Screening films with (11-20) faces for a target surface energy

Here we look for a crystal among 11 films with (11-20) faces with a surface energy of 0.69 J/m², within 0.05 J/m², calculating the surface energy with PBE in VASP candidate by candidate.

The table below lists the mean nearest-neighbour distance of each candidate, taken from earlier calculations.

| candidate | crystal structure | film | mean nearest-neighbour distance (Å) |
|---|---|---|---|
| TiZnO3(11-20) | R3c | 7.7 Å | 1.857 |
| CoNi2Si6(11-20) | P-3m1 | 5.7 Å | 2.319 |
| CdPb3S4(11-20) | R-3m | 10.4 Å | 2.681 |
| YZn4Au(11-20) | P6/mmm | 4.4 Å | 2.706 |
| Na6SiTe(11-20) | P-6m2 | 10.6 Å | 3.018 |
| SrIn2As2(11-20) | P6_3/mmc | 6.5 Å | 2.734 |
| RbLuSe2(11-20) | R-3m | 4.2 Å | 2.897 |
| MgZnCdTe3(11-20) | P3m1 | 4.5 Å | 2.688 |
| AlGa4As5(11-20) | R3m | 8.1 Å | 2.469 |
| LiPt(11-20) | WC type | 5.5 Å | 2.624 |
| BaCO3(11-20) | R3m | 5.4 Å | 1.583 |

Earlier results for films with (11-20) faces show that those with a larger mean nearest-neighbour distance mostly have a lower surface energy, which helps guide the choice.

First up is TiZnO3(11-20), with a result of 0.95 J/m².

That is too high, so the next candidate has a larger mean nearest-neighbour distance: CoNi2Si6(11-20), with 2.319 Å. It gives 1.48 J/m².

This does not follow the rule of thumb: CoNi2Si6(11-20) moves away from the target. Other factors besides the mean nearest-neighbour distance play a part, so more candidates are tried. To bring the value down, a crystal with a larger mean nearest-neighbour distance is needed. RbLuSe2(11-20), with a mean nearest-neighbour distance of 2.897 Å, gives 0.31 J/m².

A straight line through the last two results puts the target at a mean nearest-neighbour distance of about 2.709 Å. Of the candidates left, YZn4Au(11-20) comes nearest, at 2.706 Å, and gives 0.90 J/m².

Drawing a straight line through the two latest results, the target should lie near a mean nearest-neighbour distance of 2.774 Å. The closest remaining candidate is SrIn2As2(11-20) (2.734 Å), which yields 0.67 J/m².

That is close enough to 0.69 J/m², which makes this the crystal the search was after.